We searched 8 crystals that contain germanium for one with a minimum direct gap of 1.02 eV, within 0.20 eV. Each candidate was calculated in turn with HSE03 in VASP. Before these calculations, the structures were relaxed with PBEsol.

Below, the candidates are listed with their known mean atomic mass.

| candidate | structure | mean atomic mass (u) |
|---|---|---|
| ZrHfGe2O8 | C222 | 45.25 |
| Si5Ge | P3m1 | 35.51 |
| GeTe | rock salt | 100.11 |
| Si2GeSnO8 | P-4m2 | 31.29 |
| Hf2SiGeO8 | Cmm2 | 48.81 |
| SiGeO4 | P321 | 27.45 |
| GeO2 | P3_221 | 34.88 |
| YTaGe2O8 | I-4m2 | 45.26 |

Among crystals that contain germanium, a higher mean atomic mass mostly goes with a smaller minimum direct gap, according to earlier results. This trend guided the search.

The first candidate is Si2GeSnO8. Its minimum direct gap is 4.95 eV. To lower the result, we chose Hf2SiGeO8, whose mean atomic mass is higher (48.81 u). This gives 4.32 eV. The result exceeds the target. GeTe, with its higher mean atomic mass of 100.11 u, gives 0.27 eV. The search ends here with no result. The mean atomic mass sought lies between 48.81 u and 100.11 u, as follows from the computed values and the search rule. None of the uncomputed candidates falls in this window. The closest result remains that of GeTe, at 0.27 eV, against a target of 1.02 eV.